Among 12 single layers, we seek one with an ionisation energy of 8.327 eV within 0.100 eV. The ionisation energy is calculated for one candidate at a time with HSE06 in Quantum ESPRESSO. The geometries used here were obtained from an earlier relaxation with PBE.

For each candidate, the band gap has been determined in earlier calculations. These values are collected below.

| candidate | band gap (eV) |
|---|---|
| H3ClO | 7.2 |
| CrPS4 | 2.2 |
| Si5C3 | 2.0 |
| CdI2 | 3.5 |
| CoCl2 | 3.7 |
| BP | 1.4 |
| MgI2 | 4.9 |
| H3OF | 9.0 |
| H3BrO | 6.4 |
| CdBr2 | 4.2 |
| CrCl3 | 3.7 |
| CrI2Cl | 2.2 |

Earlier results for single layers show that those with a larger band gap mostly also have a higher ionisation energy. This tendency guides the choice of candidates.

The initial candidate, H3ClO, returns an ionisation energy of 8.931 eV. The value lies above the target. The next candidate, H3BrO, has a smaller band gap of 6.4 eV and gives 8.316 eV. This crystal is therefore the one sought, and the search ends after two runs.